Selecting from crystals that contain yttrium by band gap

We search 12 crystals that contain yttrium for a band gap of 3.18 eV within 0.10 eV, calculating each candidate separately with TPSS in VASP. We take the crystal structures from relaxations carried out with r2SCAN. We already know the mean atomic mass of every candidate, as the following table shows.

\begin{tabular}{lr}
\hline
candidate & mean atomic mass (u) \\
\hline
Y4As2O3 (P-6m2) & 61.5 \\
LaYMgO4 (I4mm) & 45.2 \\
YMg2NbO6 (Cc) & 32.6 \\
Y2ZnP2Br2 (R3m) & 66.4 \\
LuYZrTa (Pmm2) & 134.0 \\
Y4As2S3 (P-6m2) & 66.8 \\
YMgAg (P-62m) & 73.7 \\
NaYS2 (R-3m) & 44.0 \\
Y4As2Te3 (P-6m2) & 98.7 \\
LaYSc2O6 (P4/mmm) & 41.4 \\
Y3VO6 (P-62m) & 41.4 \\
Y3Si6N11 (P4bm) & 29.5 \\
\hline
\end{tabular}

Among crystals that contain yttrium, a higher mean atomic mass mostly goes with a smaller band gap, according to earlier results. The search uses this to pick candidates.

First, we calculate LaYSc2O6 and obtain 2.66 eV. To raise the value, the next candidate is Y3Si6N11, with a lower mean atomic mass of 29.5 u. It gives 3.13 eV. The result falls within the tolerance of the target, so this crystal is the one sought, found after two runs.